Selection of point defects in crystals that contain antimony by change in volume per atom

Among 9 point defects in crystals that contain antimony, one is sought whose change in volume per atom equals 3.52 %, to within 0.20 %. Candidates are calculated one after another with PBE, using ABINIT. The distances to the site's neighbours of the candidates are known from previous calculations and are given below.

| candidate | crystal structure | defect | mean distance to neighbours (Å) |
|---|---|---|---|
| In2SbP | P-4m2 | 25% Sn | 2.78 |
| Ga8Sb3As2P3 | Pm | Sn-doped, cell of 32 atoms | 2.64 |
| InSb | wurtzite | 25% Te | 2.96 |
| GaSb | zinc blende | 25% Si | 2.68 |
| GaInSb2 | P3m1 | 25% Te | 2.82 |
| AlSb | I-4m2 | 25% Sn, −1.5% biaxial strain in the (001) plane | 2.90 |
| AlB2SbP2 | P3m1 | Ge-doped, cell of 24 atoms | 2.11 |
| GaInSbP | P3m1 | 25% Si, −2.4% biaxial strain in the (0001) plane | 2.51 |
| In4SbAsP2 | R3m | 25% Sn | 2.72 |

In point defects in crystals that contain antimony, a larger distance to the site's neighbours has usually been associated with a larger change in volume per atom. This observation, limited to point defects in crystals that contain antimony, guides the order in which candidates are examined.

The search begins with GaInSbP with 25% Si, for which the calculation gives 1.23 %. Because this value is below the target, the next calculation concerns In4SbAsP2 with 25% Sn, whose distance to the site's neighbours is larger, at 2.72 Å. It returns 2.68 %. A linear estimate based on the last two calculations gives a distance to the site's neighbours of approximately 2.84 Å. The search continues with GaInSb2 with 25% Te, whose distance to the site's neighbours of 2.82 Å is the nearest available, and obtains 3.44 %. Accordingly, this is the crystal sought, and no further candidates need to be examined.